Among 13 crystals of four elements, one is sought whose band gap equals 0.529 eV within 0.100 eV. The candidates are calculated one after the other with r2SCAN in VASP 6.6.1. The structures entering these calculations were taken from an earlier relaxation with PBE. For each candidate, the already known mean atomic mass is listed below.

```
candidate	structure	mean atomic mass (u)
NiPdSiGe	Pmn2_1	66.46
KLaHf2Se6	P4/mmm	100.88
Ba3ZrSn2O9	Cmmm	58.98
NaLiSO4	P6_3	18.00
LuScAl2O6	I-42m	36.99
La2AlFeO6	C2/m	45.66
Na3Bi2PS6	P-3m1	59.19
LaGaPd2Sb	Pma2	108.65
HfTiRuN3	P3m1	61.57
Nb2VCN2	P-3m1	46.13
YAl4BN6	P3m1	24.31
Zr2HfTiN4	Cm	58.10
LaNbPb2O6	Amm2	74.22
```

Among crystals of four elements, the band gap has in earlier results mostly fallen as the mean atomic mass rises, and the search is guided accordingly.

Starting with NaLiSO4, the calculated band gap is 5.462 eV. As the value exceeds the target, the next candidate should have a higher mean atomic mass. This is LaNbPb2O6, at 74.22 u, which gives 3.101 eV. The result lies above the target. The next choice is therefore LaGaPd2Sb, whose mean atomic mass of 108.65 u is higher. Its result is 0.000 eV. A straight line through the last two results puts the target at a mean atomic mass of about 102.78 u. Of the crystals left, KLaHf2Se6 comes nearest, with 100.88 u. It gives 0.461 eV. This lies within the tolerance, and the crystal is accordingly the one sought.